Search over share of Cu replaced by Au for a target volume per atom of MgCuSn (half-Heusler)

For MgCuSn (half-Heusler), the share of Cu replaced by Au is sought at which the volume per atom equals 22.3 Å³ to within 0.1 Å³. The runs were made in VASP with PBE. Calculations can be carried out only at the following settings: 0, 25, 50, 75 and 100 %.

A first run was made at 25 %, giving 21.0 Å³. As the value is too low and the direction could not yet be judged, a second run was carried out at 50 %. A value of 21.7 Å³ was obtained.

A straight line through the last two runs reaches the target at about 71 %. The nearest available setting, 75 %, was run next and gave 22.3 Å³. The result lies within the tolerance of the target, and no further runs are made. In total, three runs were required.